To find the pressure at which ScAl2BiO6 (I-42m) has a lattice parameter a of 5.1478 Å (within 0.0040 Å), I ran a series of PBEsol calculations in VASP. It should be said that the calculations are restricted to 0, 2, 4 and 8 GPa.

At 0 GPa, the calculation gives 5.1896 Å. At this point the result is too high. It is known that pressure usually shortens the lattice parameters, so the search moves to 2 GPa. This gives 5.1691 Å. Linearly, the target would be reached at about 4.1 GPa. The nearest setting available is 4 GPa, and it yields 5.1496 Å. That is close enough to the target of 5.1478 Å, and the search concludes after three runs.